At which share of In replaced by Al does the density of In2CuAuTe4 (I-4) come to 6.19 g/cm³, within 0.03 g/cm³? Calculations with r2SCAN in VASP 6.6.1 are used to answer this. Only the settings 0, 25, 50, 75 and 100 % were available for the runs.

At 75 %, the first run yields 6.13 g/cm³. Since the value is below the target and a single run gives no direction, a second run follows at 50 %, giving 6.27 g/cm³. Between 50 % and 75 %, two neighbouring settings, the result passes through 6.19 g/cm³, but neither one lies within the tolerance. The nearest result is 6.13 g/cm³ for 75 %. A straight line between them would reach the target at roughly 64 %.